Screening crystals that contain strontium for a target elastic constant C11

Which of 11 crystals that contain strontium has an elastic constant C11 of 210 GPa, within 10 GPa? We calculated the elastic constant C11 with PET-OMat-S in UPET, one candidate at a time. As a starting point, the table below lists the mean nearest-neighbour distance of each candidate as obtained in earlier calculations.

```
candidate          structure  mean nearest-neighbour distance (Å)
SrZnGaPt                 R3m                                2.739
Sr2FePtO6             P4/mmm                                2.136
Sr2SbCl                 P3m1                                3.079
Sr2VGaO6              P4/mmm                                2.063
Sr2ZrHfO6             P4/mmm                                2.245
SrTiO3      cubic perovskite                                2.135
BaSrPt2AsP             P-3m1                                2.759
SrGaAg2                 R-3m                                2.866
SrCoAgAs2             P4/nmm                                2.624
Sr2MnHgO4             P4/mmm                                2.232
Na5Sr2Bi3             I4/mmm                                3.397
```

Among crystals that contain strontium, a larger mean nearest-neighbour distance has mostly been found together with a lower elastic constant C11 in earlier results, and the selection of candidates was guided accordingly.

1. We began with Na5Sr2Bi3, for which the elastic constant C11 is 31 GPa.
2. With the value below the target, the search moved to SrCoAgAs2, a crystal with a smaller mean nearest-neighbour distance (2.624 Å), which gives 126 GPa.
3. The value lies below the target. The next candidate, Sr2MnHgO4, has a smaller mean nearest-neighbour distance of 2.232 Å and gives 149 GPa.
4. As the result falls short of the target, we turned to a crystal with a smaller mean nearest-neighbour distance, namely Sr2VGaO6 (2.063 Å), which yields 265 GPa.
5. Fitting a straight line to the last two points, the target corresponds to a mean nearest-neighbour distance near 2.143 Å. Sr2FePtO6, at 2.136 Å, is the nearest candidate left and yields 204 GPa.

As this value matches the target within the tolerance, the search ends with this crystal, after five runs in total.